## Tuning the density of Pt4TeSe4S3 (Pm) by biaxial strain in the (001) plane

Calculations with rev-vdW-DF2 in VASP are used to find the biaxial strain in the (001) plane that brings the density of Pt4TeSe4S3 (Pm) to 8.59 g/cm³, within 0.01 g/cm³. Calculations can be done at -1, 0, +1 and +2 % and at no other setting.

The first value, obtained at 0 %, is 8.49 g/cm³. It is known that stretching a crystal usually lowers its density. With the current value too low, the search continues at -1 %, which yields 8.58 g/cm³. This is within the tolerance, and the search ends.